The aim is to find, among 9 crystals with the wurtzite structure, one with a lattice parameter a of 2.5989 Å, within 0.0700 Å. Candidates are calculated one by one with SevenNet-l3i5 in SevenNet. For guidance, the mean atomic mass of each candidate is given here.

| candidate | mean atomic mass (u) |
|---|---|
| SiPb | 117.6 |
| BN | 12.4 |
| CuF | 41.3 |
| MgTe | 76.0 |
| GeSn | 95.7 |
| GaP | 50.3 |
| ZnSe | 72.2 |
| InSb | 118.3 |
| MgO | 20.2 |

Within crystals with the wurtzite structure, earlier results indicate that the lattice parameter a is mostly larger where the mean atomic mass is higher. This guides which candidate comes next.

Candidate one is CuF, at 2.8120 Å.

This is too high, so the next candidate has a lower mean atomic mass: MgO, at 20.2 u. It gives 3.3239 Å.

The value of MgO went the wrong way, so the mean atomic mass does not settle the result on its own. The search continues. A lower mean atomic mass should lower the result, so BN (12.4 u) follows and gives 2.5543 Å.

With this result, the crystal sought is found after three runs.